# Reaching a target Fermi velocity in Fe (bcc) by varying the biaxial strain in the (001) plane

Goal: a Fermi velocity of 4.110 ×10⁵ m/s for Fe (bcc), within 0.020 ×10⁵ m/s, by choosing the biaxial strain in the (001) plane. Method: revTPSS, run in VASP. Only the settings 0, +1, +2 and +3 % are open to us.

The search starts at +3 %, which gives 3.852 ×10⁵ m/s. The first run used an extreme setting. Its value is too low. Only settings on one side remain. The next run uses +1 %. It gives 4.104 ×10⁵ m/s. The result is close enough to 4.110 ×10⁵ m/s. The search is complete after two runs.